This search finds the share of N replaced by As that brings the maximum zone-centre vibration frequency of ZrN (rock salt) to 358.5 cm⁻¹, with a tolerance of 10.0 cm⁻¹. All runs were done with PET-OMAD-S in UPET 0.3.1. For this question, the choice is limited to 0, 25, 50, 75 and 100 %, since those are the only settings at which runs are possible.

A first calculation at 25 % returns 447.6 cm⁻¹. Too high. One run is not enough to know which way to go, so the next run is at 50 %. It gives 365.3 cm⁻¹. This falls inside the tolerance, so no further runs are needed. In total the search took two runs.